We ask at which strain along [001] under uniaxial stress the uniaxial stress of CsAu (CsCl type) reaches 0.383 GPa, within 0.040 GPa. We answer this with PBE calculations in the unnamed code. Calculations are available only at -2.4, -1.2, +1.2 and +2.4 %.

We start at -1.2 %. This gives -0.191 GPa.

The current result is too low. It is known that more stretching needs more tensile stress. This points to +2.4 %, which yields 0.385 GPa.

This is within the tolerance, so no further run is needed.